# Finding the biaxial strain in the (11-20) plane that gives NaLiNb2O6 (R3) the wanted volume per atom

At what biaxial strain in the (11-20) plane does the volume per atom of NaLiNb2O6 (R3) come to 11.47 Å³, within 0.02 Å³? This is settled by calculations with VASP 6.6.1 using PBEsol. It should be kept in mind that the available settings are limited to -0.75, 0, +0.75 and +1.5 %.

A calculation at 0 % provides the starting value of 11.34 Å³. The result so far was too low, and since stretching a crystal usually gives it more volume, the next run used +1.5 %, which gave 11.58 Å³. A linear estimate based on the two latest runs gives roughly +0.81 %, and the calculation at the closest available setting, +0.75 %, returns 11.46 Å³. This value is within the tolerance of the target, so no further runs were needed, and the search was complete after three runs.

The runs described above are collected in the following table in the order in which they were carried out.

| strain (%) | volume per atom (Å³) |
|---|---|
| 0 | 11.34 |
| 1.5 | 11.58 |
| 0.75 | 11.46 |